Among 15 crystals that contain indium, one with a band gap of 1.33 eV, within 0.10 eV, is sought. The band gap is calculated for one candidate at a time at the HSE06@PBE level with GPAW. The crystal structures were not relaxed in these calculations but taken from a prior relaxation with PBE. The following table gives the mean atomic mass of each candidate, which is known in advance.

| candidate | mean atomic mass (u) |
|---|---|
| Ga3InN4 (P-6m2) | 47.5 |
| Al2GaIn5P8 (Amm2) | 59.1 |
| Al5InN6 (R3) | 27.8 |
| GaIn3AsP3 (Ima2) | 72.8 |
| GaIn2P3 (I-4m2) | 65.4 |
| GaInO3 (P6_3/mmc) | 46.5 |
| GaInO3 (Cm) | 46.5 |
| AlGa3In2As6 (C2) | 76.3 |
| LiInSe2 (I-42d) | 69.9 |
| Al3GaIn2P3N3 (Cm) | 42.9 |
| Ba2InAgO4 (P4/mmm) | 70.2 |
| Ga3InN4 (P3m1) | 47.5 |
| GaInAsP (Pmc2_1) | 72.6 |
| AlGa6InP8 (Pm) | 50.5 |
| Al5InN6 (Pm) | 27.8 |

Earlier results for crystals that contain indium show that a higher mean atomic mass mostly goes with a smaller band gap, and this trend is used to guide the choice of candidates.

1. The first candidate, AlGa3In2As6, yields a band gap of 0.78 eV.
2. The result lies below the target, and the next candidate is therefore GaIn2P3, whose mean atomic mass is lower at 65.4 u. A value of 1.34 eV is obtained.

This result is within the tolerance, so this crystal was identified as the one sought.